Target: a minimum direct gap of 1.68 eV, within 0.07 eV, among 12 films with (100) faces. Each candidate is calculated in turn with PBE in Quantum ESPRESSO 7.5.

The candidates and their mean nearest-neighbour distance, taken from earlier calculations:

```
candidate       crystal structure                    film  mean nearest-neighbour distance (Å)
GeO2(100)                  rutile                  15.6 Å                                1.882
Ge3SnPb2(100)               I-4m2                   4.5 Å                                2.730
PdPtS2(100)                  P2/m                   9.2 Å                                2.300
BaSrZr2O6(100)              I-42m                   5.9 Å                                2.119
TiSnO4(100)                  Cmmm                  10.0 Å                                1.954
SnO2(100)                  rutile                  12.1 Å                                2.063
TiO2(100)                       –  14 Å, O at the surface                                1.873
Al4N3F3(100)                   C2                  16.4 Å                                1.870
PbSbBrO2(100)                I4mm                   5.9 Å                                2.368
Cd4PbSe5(100)                Imm2                   8.9 Å                                2.673
Cd3TeSeS(100)                Imm2                   6.6 Å                                2.623
ZrTiO4(100)                  C2/m                  10.3 Å                                1.979
```

Previous results for films with (100) faces indicate that a larger mean nearest-neighbour distance mostly comes with a smaller minimum direct gap. Candidates were chosen with this in mind. The search starts with Cd3TeSeS(100), for which a minimum direct gap of 1.20 eV is obtained. The value lies below the target. A smaller mean nearest-neighbour distance is therefore sought, and PbSbBrO2(100), at 2.368 Å, gives 1.33 eV. To bring the result up, PdPtS2(100) is calculated next, with a smaller mean nearest-neighbour distance of 2.300 Å. It gives 0.42 eV. The rule of thumb fails for PdPtS2(100): its result lies further from the target. The mean nearest-neighbour distance therefore does not decide alone. More candidates follow. To bring the result up, Al4N3F3(100) is calculated next, with a smaller mean nearest-neighbour distance of 1.870 Å. It gives 1.67 eV. The crystal sought has been found.